### Crystals that contain hafnium with a prescribed minimum direct gap

This entry seeks, among 12 crystals that contain hafnium, one with a minimum direct gap of 2.986 eV, within 0.100 eV. The minimum direct gap is calculated for one candidate at a time with PBE in FLEUR MaX-R8.1. Structural relaxation preceded these calculations and was done with LDA. Known values of mean atomic mass for all candidates are listed below.

<table>
<tr><th>candidate</th><th>structure</th><th>mean atomic mass (u)</th></tr>
<tr><td>HfNiSn</td><td>half-Heusler</td><td>118.63</td></tr>
<tr><td>Hf3SnO8</td><td>P-4m2</td><td>65.18</td></tr>
<tr><td>HfPdSn</td><td>half-Heusler</td><td>134.54</td></tr>
<tr><td>Sr2HfPbO6</td><td>Amm2</td><td>65.69</td></tr>
<tr><td>BaSrHf2O6</td><td>Fm-3m</td><td>67.79</td></tr>
<tr><td>Sr2HfTiO6</td><td>I4/m</td><td>49.76</td></tr>
<tr><td>MgHf2ZnO6</td><td>R3</td><td>54.27</td></tr>
<tr><td>ZrHfSe4</td><td>P-4m2</td><td>97.60</td></tr>
<tr><td>BaHf2PbO6</td><td>P4/mmm</td><td>79.75</td></tr>
<tr><td>HfGeO3</td><td>cubic perovskite</td><td>59.82</td></tr>
<tr><td>Hf2AgIrSn2</td><td>R3m</td><td>149.08</td></tr>
<tr><td>Ba2HfPbO6</td><td>P4/mmm</td><td>75.63</td></tr>
</table>

Within crystals that contain hafnium, earlier results link a higher mean atomic mass to a smaller minimum direct gap in most cases, which guides the choice of candidates.

The first candidate is HfGeO3, with a minimum direct gap of 1.867 eV. With the result too low, Sr2HfTiO6 is chosen for its lower mean atomic mass of 49.76 u. It returns 2.932 eV. With this result, the crystal sought has been found, and the search stops after two runs.